Finding the biaxial strain in the (001) plane that gives Ce2GaSb4As (I4mm) a target mean nearest-neighbour distance

I searched for the biaxial strain in the (001) plane that gives Ce2GaSb4As (I4mm) a mean nearest-neighbour distance of 3.10 Å, accepting a deviation of 0.01 Å. All runs used r2SCAN with VASP 6.6.1. No settings other than -3.6, -2.4, -1.2 and 0 % can be used for the runs.

At 0 %, the calculation gives 3.13 Å.

Because stretching a crystal usually moves its atoms apart, and the current value is too high, the appropriate next step is -1.2 %. The run there gives 3.10 Å. This lies within the tolerance, so the search ends here.